Among 12 crystals that contain phosphorus, we search for one whose density of states near the Fermi level equals 0.18 states/eV per atom to within 0.03 states/eV per atom. Each candidate is calculated in turn with WC in GPAW 26.7.0. The geometries were taken from an earlier relaxation with PBE. The following table gives the mean atomic mass, already available for all candidates.

| candidate | structure | mean atomic mass (u) |
|---|---|---|
| AlGaSbP | R3m | 62.4 |
| Cu2SnP2Cl2 | Fmm2 | 54.1 |
| ZnGeAsP | R3m | 61.0 |
| LaCo2P2 | I4/mmm | 63.7 |
| Nb2PC | P3m1 | 57.2 |
| Cu2GeSbP | P4mm | 70.5 |
| MnCoP | P-62m | 48.3 |
| Ta2Nb3P5 | Amm2 | 79.5 |
| Fe2P | P4/nmm | 47.6 |
| Ga2InSbP2 | P3m1 | 73.0 |
| In2PN | P3m1 | 68.7 |
| CaMgV2P4 | P4/mmm | 36.3 |

Earlier results for crystals that contain phosphorus show that those with a higher mean atomic mass mostly have a lower density of states near the Fermi level. This trend guides the choice among the candidates. For CaMgV2P4, the first candidate, the calculated density of states near the Fermi level is 0.78 states/eV per atom. Being above the target, this result leads us to ZnGeAsP, which has a higher mean atomic mass of 61.0 u. The calculation returns 0.23 states/eV per atom. A linear estimate from the last two results suggests a mean atomic mass near 63.2 u. The closest remaining candidate is LaCo2P2, with 63.7 u, which yields 0.73 states/eV per atom. Against the guiding tendency, LaCo2P2 ends up further from the target, a reminder that the mean atomic mass is not all that counts. We carry on. Being above the target, this result leads us to Ta2Nb3P5, which has a higher mean atomic mass of 79.5 u. The calculation returns 0.20 states/eV per atom. That crystal meets the target within the tolerance, so the search concludes here, having taken four runs.